Which of 15 crystals that contain silicon has a density of 7.54 g/cm³, to within 0.40 g/cm³? Each candidate is calculated in turn with PBE in VASP 6.6.1.

Known values of mean atomic mass for the candidates are as follows.

| candidate | structure | mean atomic mass (u) |
|---|---|---|
| KAlSiO4 | P6_3 | 22.6 |
| NiPt2Si6 | P-3m1 | 68.6 |
| Si7Sn | R3 | 39.4 |
| Co4CuSi7 | P-43m | 41.3 |
| MgZnSiGeN4 | P1 | 30.8 |
| Y2Si | R-3m | 68.6 |
| SiGePb2O8 | C2/m | 53.6 |
| Ta2SiPb | Pmn2_1 | 149.3 |
| Ni7PdSi8 | Pm | 46.4 |
| Na2CuSi2O6 | P2_1/c | 23.8 |
| SiSe2 | I-42d | 62.0 |
| Si3GePb2N8 | Pm | 48.8 |
| InPt5Si | P4/mmm | 159.8 |
| Hf3CoNiSi3 | Amm2 | 92.2 |
| PdIrSi2 | Pmn2_1 | 88.7 |

Candidates are picked using a trend seen in earlier results for crystals that contain silicon, where a higher mean atomic mass mostly goes with a higher density. First, InPt5Si is calculated: 16.29 g/cm³. This is too high, so a crystal with a lower mean atomic mass is tried next: NiPt2Si6, whose mean atomic mass is 68.6 u. It gives 7.37 g/cm³. The search is complete after two runs, as this is the crystal sought.